Finding a match for a given ionisation energy in films with (100) faces that contain oxygen

There are 12 films with (100) faces that contain oxygen. We need one with an ionisation energy of 5.293 eV within 0.100 eV. Each candidate is run separately with PBEsol in the unnamed code.

The table lists the mean nearest-neighbour distance for each candidate, from earlier calculations.

| candidate | crystal structure | film | mean nearest-neighbour distance (Å) |
|---|---|---|---|
| SrBiClO2(100) | Cmcm | 8.5 Å | 2.382 |
| LiInO2(100) | I4_1/amd | 6.5 Å | 2.117 |
| WO3(100) | P4/ncc | 10.5 Å | 1.784 |
| Sc2O3(100) | C2/m | 11.3 Å | 2.036 |
| SrYCoO4(100) | I4mm | 3.7 Å | 2.002 |
| Ca4Bi2O(100) | I4/mmm | 9.4 Å | 2.669 |
| Sr2ZrHfO6(100) | I4/m | 5.7 Å | 2.080 |
| Hf2Ti2TeO7(100) | – | 12 Å, Te at the surface | 1.971 |
| V2CuO6(100) | P-1 | 10.4 Å | 1.714 |
| ScTaO4(100) | Cmmm | 10.0 Å | 1.931 |
| ZnO(100) | – | 11 Å, Zn at the surface | 1.899 |
| LaTaO4(100) | I-4m2 | 6.0 Å | 1.992 |

For films with (100) faces that contain oxygen, earlier results show a trend: those with a larger mean nearest-neighbour distance mostly have a lower ionisation energy. The search uses this. Run 1 is SrYCoO4(100). The ionisation energy comes out at 3.187 eV. Below target. Next candidate: WO3(100), whose mean nearest-neighbour distance is smaller at 1.784 Å. Result: 8.598 eV. Linear estimate from the last two results: mean nearest-neighbour distance near 1.917 Å. Closest remaining candidate: ScTaO4(100), at 1.931 Å. Result: 6.342 eV. A straight line through the last two results puts the target at a mean nearest-neighbour distance of about 1.999 Å. Of those left, LaTaO4(100) comes nearest (1.992 Å). It gives 5.335 eV. That matches the target of 5.293 eV. This is the crystal sought.